Question: at which biaxial strain in the (100) plane does the band gap of YB3O6 (Ibam) reach 5.60 eV, within 0.01 eV? We answer this with r2SCAN calculations in the unnamed plane-wave code. Runs can be done at -2.4, -1.2, 0, +1.2 and +2.4 % and nowhere else. Any answer has to come from one of these settings.

The search begins at -1.2 %, with a result of 5.71 eV. We are above the target. With one point the direction is unclear, so the next run is at 0 %. It yields 5.64 eV. A straight line through the last two points hits the target near +0.7 %. Running at +1.2 %, the closest setting, gives 5.58 eV. The search ends without a match. The target, 5.60 eV, falls between the results for the neighbouring settings 0 % and +1.2 %. Both miss it by more than the tolerance. +1.2 % comes closest, at 5.58 eV. Interpolating linearly gives about +0.8 %.